Here we search among crystals. There are 10 crystals with the fluorite structure to choose from. We want a linear thermal expansion coefficient at 300 K of 12.8 ×10⁻⁶/K (within 0.8 ×10⁻⁶/K). Each calculation uses VASP with PBEsol and covers one candidate.

The table below lists the Debye temperature for each candidate. These values come from earlier calculations.

```
candidate  elastic Debye temperature (K)
SiPb2                                 95
SrBr2                                172
LaH2                                 339
CaCl2                                281
SrH2                                 377
CaH2                                 597
VH2                                  818
SrF2                                 371
NbH2                                 590
PbF2                                 227
```

Among crystals with the fluorite structure, a higher Debye temperature mostly goes with a smaller linear thermal expansion coefficient at 300 K. This guides our choice.

1. Our first calculation is for SrF2. It gives 17.7 ×10⁻⁶/K.
2. Since the value exceeds the target, the next candidate should have a higher Debye temperature. This is NbH2, at 590 K, which yields 4.3 ×10⁻⁶/K.
3. Draw a straight line through the last two results. It puts the target at a Debye temperature of about 451 K. Of the candidates left, SrH2 comes nearest, at 377 K. It gives 12.5 ×10⁻⁶/K.

This crystal meets the target, 12.8 ×10⁻⁶/K, and we stop after three runs.